Target: a mean nearest-neighbour distance of 2.881 Å for BaZrSe3 (P6_3/mmc), with a tolerance of 0.002 Å. We vary the pressure and calculate each case with PBE in CP2K. Any run has to use one of 0, 1, 2 and 3 GPa. Settings in between are not available.

The first calculation is at 0 GPa, and it gives 2.893 Å. The value so far is too high. Since pressure usually brings the atoms closer together, the next setting to try is 2 GPa, and it gives 2.868 Å. A linear estimate through the last two runs points to about 1.0 GPa. We run the nearest setting, 1 GPa, and obtain 2.880 Å. The result matches 2.881 Å within the tolerance, which ends the search after three runs.